For Y2HfO5 (Cmcm), we search for the biaxial strain in the (001) plane that gives a mean nearest-neighbour distance of 2.141 Å within 0.002 Å. The runs use PET-OMat-S in UPET. Calculations are available only at -1.2, 0, +1.2 and +2.4 %.

A first run at +1.2 % yields 2.130 Å. The current result is too low. It is known that stretching a crystal usually moves its atoms apart. The search therefore moves to +2.4 %, which gives 2.141 Å. It matches the target of 2.141 Å within the tolerance. No further runs are needed.